**Which of the crystals of space group C2/c has the required band gap**

In this exercise, the band gap of 14 crystals of space group C2/c is calculated candidate by candidate with LDA in GPAW, until one is found at 3.75 eV within 0.30 eV. The geometries were not optimized anew: they had been relaxed beforehand with r2SCAN+D3(BJ). The table below gives the mean atomic mass of every candidate, which is known beforehand.

| candidate | mean atomic mass (u) |
|---|---|
| FeC5O5 | 17.8 |
| PbF4 | 56.6 |
| CI4 | 103.9 |
| OsO4 | 50.8 |
| CCl4 | 30.8 |
| TiBr4 | 73.5 |
| SnF4 | 38.9 |
| AsS | 53.5 |
| CBr4 | 66.3 |
| SiF4 | 20.8 |
| GeF4 | 29.7 |
| CF4 | 17.6 |
| HfTiS4 | 59.1 |
| RuO4 | 33.0 |

The choice is guided by a tendency seen in earlier results for crystals of space group C2/c: a higher mean atomic mass mostly goes with a smaller band gap.

We begin with RuO4, for which the calculation gives 2.32 eV. Since the value is too low, the next candidate should have a lower mean atomic mass. We choose FeC5O5 (17.8 u), which gives 3.55 eV. The value is within the tolerance of the target, and this crystal is the one sought.